Among 14 films with (100) faces, a crystal with an ionisation energy of 4.41 eV within 0.10 eV is sought. The ionisation energy is calculated for one candidate at a time, with r2SCAN in VASP.

The table below lists the band gap of each candidate, taken from earlier calculations.

```
candidate	crystal structure	film	band gap (eV)
NbVBi2O8(100)	I-4m2	7.4 Å	3.4
MgTaNbO6(100)	P-42_1m	7.1 Å	3.2
HfTiO4(100)	Pmma	7.8 Å	2.8
IrSnSe(100)	P2_1/c	11.8 Å	0.3
Ga2In3P5(100)	I-4m2	6.0 Å	0.7
Al2GaSb2As(100)	Imm2	4.3 Å	1.8
HfNbO4(100)	P-42_1m	9.6 Å	0.6
HfO2(100)	Pca2_1	10.4 Å	4.7
MgZn4S5(100)	Imm2	5.7 Å	3.1
KAg2AsO4(100)	I-42m	8.8 Å	1.1
Ag2S3(100)	Fdd2	6.0 Å	1.1
Sc3Al2N5(100)	C2/m	13.2 Å	1.2
NaZnSb(100)	P4/nmm	8.8 Å	0.4
MgNb2S4(100)	Pnnm	5.7 Å	0.5
```

A trend is known from earlier results for films with (100) faces: a larger band gap mostly goes with a higher ionisation energy. It is applied here to guide the choice. Calculation of the first candidate, Al2GaSb2As(100), yields 5.45 eV. As the last value lies above the target, Ga2In3P5(100), with a smaller band gap of 0.7 eV, follows. It yields 5.36 eV. With the result too high, IrSnSe(100) is calculated next, as its band gap of 0.3 eV is smaller. The value obtained is 4.33 eV. This result is close enough to 4.41 eV, and the crystal is taken as the one sought. In total, three runs were made.